To find the biaxial strain in the (0001) plane at which Li4PCl (R-3m) has a minimum direct gap of 1.754 eV within 0.008 eV, runs at several settings are calculated with G0W0@PBE in VASP 6.6.1. Before these calculations, the structures were relaxed with a different method, PBEsol. Calculations are available only at -4.5, -3, -1.5 and 0 %.

A first run at -1.5 % yields 1.892 eV.

The result lies above the target. Since one run cannot show the direction, a second one is made at -4.5 %. It yields 1.756 eV. Since the value is now within the tolerance, no further runs are needed. The search took two runs in all.